**Finding the pressure that gives SrSnO3 (cubic perovskite) a target lattice parameter a**

Which pressure gives SrSnO3 (cubic perovskite) a lattice parameter a of 4.019 Å, within 0.003 Å? We address this with LDA calculations in VASP 6.6.1. Calculations are available only at 0, 2.5, 5 and 10 GPa.

We start at 0 GPa. This gives 4.036 Å.

The current result is too high. It is known that pressure usually shortens the lattice parameters. This points to 2.5 GPa, which yields 4.017 Å.

The target, 4.019 Å, is thus met within the tolerance. In total the search took two runs.